A wanted minimum direct gap within a set of crystals that contain phosphorus

Using VASP with PBE, we calculate the minimum direct gap of one candidate at a time until one of the 10 crystals that contain phosphorus comes within 0.070 eV of 1.960 eV.

The following table gives the formation energy for each candidate, as obtained in earlier calculations.

| candidate | formation energy (eV/atom) |
|---|---|
| AlIn2SbP2 (Imm2) | -0.218 |
| KInP2S7 (C2) | -0.517 |
| Al5AsP3N (Cm) | -0.612 |
| Al8AsP7 (R3m) | -0.609 |
| AlGa2P3 (C222) | -0.490 |
| AlGa2TlP4 (Pm) | -0.277 |
| Mg3Cd3P4 (P-42m) | -0.188 |
| Al2InP3 (R3) | -0.477 |
| Ga2AsP (P-4m2) | -0.377 |
| Ga5SbAs2P2 (I-4m2) | -0.302 |

We can use what is known about crystals that contain phosphorus. In earlier results, those with a higher formation energy mostly had a smaller minimum direct gap, and we choose the next candidate accordingly.

Our first calculation is for Al2InP3, with a result of 1.804 eV. We fell short, so next comes AlGa2P3, whose formation energy of -0.490 eV/atom is lower. Its result is 1.711 eV. With AlGa2P3, the result moved away from the target although the formation energy pointed the other way. We take this into account and go on. We fell short, so next comes KInP2S7, whose formation energy of -0.517 eV/atom is lower. Its result is 1.995 eV. This result agrees with 1.960 eV within the tolerance, and the search ends with this crystal after three runs.